For AgW (CsCl type), we search for the pressure that gives a mean nearest-neighbour distance of 2.7679 Å within 0.0020 Å, calculating each setting with EAM in LAMMPS. Keep in mind that calculations are available only at 0, 3, 6, 9 and 12 GPa, so the answer has to be one of these settings.

The calculation at 0 GPa comes out at 2.7769 Å. So far the result is too high. Recall that pressure usually brings the atoms closer together. Following that, we try 6 GPa next and obtain 2.7580 Å. Fitting a straight line to the last two results suggests 2.9 GPa. Rounding to the nearest available setting, we run 3 GPa and get 2.7673 Å. The result lies within the tolerance, and we are done.